# Tuning the mean nearest-neighbour distance of Zn2CdO3 (Cm) by biaxial strain in the (001) plane

For Zn2CdO3 (Cm), the question is which biaxial strain in the (001) plane gives a mean nearest-neighbour distance of 2.038 Å within 0.001 Å. Each run is a PET-OMat-S calculation in UPET 0.3.1. Calculations are available only at 0, +1.2, +2.4 and +3.6 %.

First run: 0 %, giving 2.031 Å. So far the value is too low. It is known that stretching a crystal usually moves its atoms apart. Accordingly +1.2 % is tried next and yields 2.038 Å. This satisfies the tolerance. No more settings are tried.